A crystal with a bulk modulus of 129.0 GPa (tolerance 3.0 GPa) is sought among 12 crystals that contain antimony. Each candidate is calculated in turn, using PBEsol in VASP.

From earlier calculations, the volume per atom is available for every candidate. These values are tabulated below.

```
candidate,structure,volume per atom (Å³)
In5Sb3As2,R3m,32.03
Al3Sb2P,P3m1,26.18
LuY3Pt4Sb4,P-43m,22.99
Y4SbP3,Pm-3m,23.73
InB4Sb4P,I-4,18.77
Al2In4Sb3As3,P3m1,29.60
Zn2Ni2SbAs,P4mm,14.61
Li2CuSb,P6_3/mmc,17.65
B4SbP3,Amm2,13.05
Li9Bi2Sb,Immm,17.92
Mg4AgAu3Sb4,P-43m,22.43
B4SbAs3,P-43m,14.67
```

In earlier results for crystals that contain antimony, the bulk modulus is mostly lower where the volume per atom is larger. This was taken as a guide for the search among crystals that contain antimony. First run, Al2In4Sb3As3: bulk modulus 52.2 GPa. This is too low, so a crystal with a smaller volume per atom is taken next: Li2CuSb, with 17.65 Å³. It gives 47.2 GPa. Li2CuSb does not follow the rule of thumb: its result moved away from the target. Factors besides the volume per atom matter. Search continued. Since the result is too low, B4SbP3 follows, its volume per atom being smaller at 13.05 Å³. It gives 146.8 GPa. From a straight line through the latest two points, a volume per atom of about 13.87 Å³ is expected. Zn2Ni2SbAs (14.61 Å³) is calculated next: 128.1 GPa. The crystal sought is therefore this one. No further candidates were examined.